For Al2AsP (R3m), the goal is a volume per atom of 23.02 Å³, with a tolerance of 0.08 Å³. The setting to vary is the biaxial strain in the (0001) plane, and each run is a PBE calculation in VASP. The available runs cover -2.4, -1.2, 0, +1.2 and +2.4 % and nothing in between.

Starting from 0 %, the calculation gives 22.16 Å³. So far the result is too low, and stretching a crystal usually gives it more volume. That points the search toward +1.2 %, where the value becomes 22.56 Å³.

Treating the change between the last two runs as linear, we expect the target near +2.6 %. The run at +2.4 %, the nearest available, gives 22.97 Å³. This result falls inside the tolerance, and the search stops here.